Gallium-doped crystals: screening by substitution energy

Which of these 12 gallium-doped crystals reaches a substitution energy of 0.784 eV within 0.040 eV? Running them in turn with PBEsol in CP2K 2026.2.

The table lists the change in volume per atom for each candidate. These values come from earlier calculations.

```
candidate  crystal structure                      defect  change in volume (%)
InAgSe2                I-42d  Ga-doped, cell of 40 atoms                 −1.14
Ti5Si3              P6_3/mcm  Ga-doped, cell of 32 atoms                  0.47
AlBSb2                   R3m  Ga-doped, cell of 28 atoms                 −0.26
ZnCdSeS                  R3m  Ga-doped, cell of 32 atoms                  1.29
InAs                wurtzite  Ga-doped, cell of 36 atoms                 −1.17
HfB2                  P6/mmm  Ga-doped, cell of 24 atoms                  4.52
HgZnTe2                  R3m  Ga-doped, cell of 28 atoms                  1.26
AgSnSe2                 R-3m  Ga-doped, cell of 28 atoms                 −1.90
InNi3Sn2              P6/mmm  Ga-doped, cell of 36 atoms                 −0.81
Si7Ge                     Pm  Ga-doped, cell of 32 atoms                  0.28
CaSb2                   Cmcm  Ga-doped, cell of 24 atoms                 −0.88
CdSnSb2                  R3m  Ga-doped, cell of 28 atoms                 −0.97
```

We pick using a trend seen before in gallium-doped crystals. Those with a larger change in volume per atom mostly have a higher substitution energy. The trend is not assumed beyond gallium-doped crystals.

First candidate: Ga-doped AlBSb2. Substitution energy: −0.138 eV.

Under target, so larger change in volume per atom next. Candidate Ga-doped ZnCdSeS, change in volume per atom 1.29 %. Result: 0.954 eV.

From the last two results, a straight line points to a change in volume per atom of about 1.05 %. Ran Ga-doped HgZnTe2 (1.26 %): 0.806 eV.

This is the crystal we were looking for. The search ends.